This search goes through 14 crystals that contain zinc to find one with a minimum direct gap of 3.23 eV, within 0.10 eV. The minimum direct gap is calculated with r2SCAN in the unnamed plane-wave code, one candidate at a time.

The table below collects the formation energy for all candidates, known from earlier calculations.

```
candidate             structure  formation energy (eV/atom)
CsZnF3         cubic perovskite                     -2.7515
MgZn5Te6                   Pmm2                     -0.6381
ZnSnSbAs                    R3m                     -0.1452
ZnBeTe2                   I-42d                     -0.5086
ZnSiO3                     Imm2                     -2.2882
ZnCu2GeTe2Se2                P1                     -0.3223
HgZnTe2                   I-42d                     -0.3778
Sc3ZnGaCdO8                 R3m                     -2.8193
ZnGeAs2                   I-42d                     -0.2322
ScZnTlO4                    R3m                     -2.0550
ZnCd2Se3                   Imm2                     -0.7830
MgZn7O8                    Amm2                     -1.7771
ZnPbTe2                     R3m                     -0.3844
TiZnO3                      R-3                     -2.6574
```

For crystals that contain zinc, earlier results show a common pattern: when the formation energy is higher, the minimum direct gap is mostly smaller. Let's use that to pick candidates.

Starting with ZnBeTe2, the calculation yields 2.48 eV.

That falls short, so the next candidate is ZnCd2Se3, with a lower formation energy of -0.7830 eV/atom. Its result is 1.19 eV.

Here ZnCd2Se3 breaks the rule of thumb, since its result lies further from the target. This shows that formation energy is not everything, so we keep searching. Because the result is too low, we choose ZnSiO3, whose formation energy of -2.2882 eV/atom is lower. Its result is 3.26 eV.

That value is close enough to the target of 3.23 eV, and this crystal is the one the search was after. It took three runs.